### Density of Hf2TiCN2 (Imm2) as a function of biaxial strain in the (001) plane

The task: find the biaxial strain in the (001) plane at which the density of Hf2TiCN2 (Imm2) comes to 10.74 g/cm³, within 0.02 g/cm³. The runs use r2SCAN in VASP. We may pick from 0, +0.75, +1.5 and +2.25 %. No other setting can be run.

The first run, at +2.25 %, gives 10.63 g/cm³. Our value is too low. Because stretching a crystal usually lowers its density, the search moves toward +1.5 %. That run gives 10.75 g/cm³. This is within the tolerance. The search ends. For exactly 10.74 g/cm³, interpolation between runs gives about +1.562 %.